Search among crystals that contain silicon for a given minimum direct gap

Target: minimum direct gap of 0.85 eV, within 0.09 eV, among 13 crystals that contain silicon. Method PBE+D3(BJ), program GPAW, one candidate per run. From earlier calculations, the formation energy is available for every candidate. These values are tabulated below.

| candidate | structure | formation energy (eV/atom) |
|---|---|---|
| MoSiN2F4 | Amm2 | −1.8176 |
| SiSnS4 | P3m1 | −0.5601 |
| Cu2SiP2Cl2 | Fmm2 | −0.1915 |
| SiSnSe2S2 | P2/m | −0.4530 |
| MgSiN2 | P3m1 | −0.8975 |
| SiSeS | P3m1 | −0.5142 |
| ZrHfSi2O8 | Pmm2 | −2.6461 |
| SiSe2 | Ibam | −0.3783 |
| Si3Ge3As2P4 | Cm | −0.0544 |
| ZnSiO3 | C2/m | −2.0057 |
| SiGe5P6 | Cm | −0.0411 |
| Hg6Si2O7 | C2/m | −1.2664 |
| SiSn4Se10 | P-3m1 | −0.3397 |

The selection was guided by earlier results for crystals that contain silicon, according to which those with a higher formation energy mostly have a smaller minimum direct gap.

1. The search begins with SiSnS4, which gives 1.25 eV.
2. Since the result is too high, Cu2SiP2Cl2 follows, its formation energy being higher at −0.1915 eV/atom. It gives 0.73 eV.
3. The target corresponds, by a straight line through the two latest results, to a formation energy of about −0.2766 eV/atom. SiSn4Se10 is closest at −0.3397 eV/atom. It gives 0.71 eV.
4. Contrary to expectation, SiSn4Se10 lies further from the target. So the formation energy alone does not decide the outcome, and the search goes on. To raise the value, SiSnSe2S2 is calculated (formation energy −0.4530 eV/atom, lower): 0.80 eV.

The crystal sought is therefore this one. No further candidates were examined.